Calculations with PET-OMAD-S in UPET are made one candidate at a time, to find which of 9 point defects in crystals that contain tantalum has a substitution energy of 2.32 eV, within 0.10 eV.

For every candidate, the change in volume per atom is known from previous calculations:

| candidate | crystal structure | defect | change in volume (%) |
|---|---|---|---|
| Ta5Ge3 | I4/mcm | In-doped, cell of 32 atoms | 1.4 |
| TaC | I4/mmm | N-doped, −1.6% biaxial strain in the (001) plane, cell of 32 atoms | -0.1 |
| TiTaCo6 | P4/mmm | Zr-doped, cell of 32 atoms | 0.8 |
| TiTaC2 | P4/mmm | Zr-doped, cell of 32 atoms | 1.1 |
| TaNbCr4 | F-43m | V-doped, cell of 24 atoms | -1.2 |
| TiTa2Si2 | P4/mbm | Al-doped, cell of 30 atoms | 0.7 |
| ScTaPb2O6 | Pmm2 | Sn-doped, cell of 40 atoms | 0.0 |
| TaVC | P-3m1 | Mo-doped, cell of 24 atoms | 0.8 |
| ScTaC2 | R-3m | Pb-doped, cell of 28 atoms | 2.6 |

Guided by earlier results for point defects in crystals that contain tantalum, the search relies on the finding that those with a larger change in volume per atom mostly show a higher substitution energy.

1. Starting with Zr-doped TiTaCo6, the calculation gives 0.48 eV.
2. To bring the value up, a crystal with a larger change in volume per atom is chosen: In-doped Ta5Ge3, at 1.4 %. It gives 2.33 eV.

This crystal fits, and the search ends here.